This section finds the biaxial strain in the (0001) plane at which the density of Hf5CN4 (R-3m) comes to 13.298 g/cm³, within 0.020 g/cm³, using calculations with SevenNet-0 in SevenNet 0.13.0. Calculations are available only at -1.5, -0.75, 0, +0.75 and +1.5 %.

The calculation at 0 %, the first in the series, gives 13.454 g/cm³. So far the value is too high. It is known that stretching a crystal usually lowers its density, and this points to +1.5 % as the next setting. The calculation there gives 13.285 g/cm³. The target is reached within the tolerance, and the search finishes here.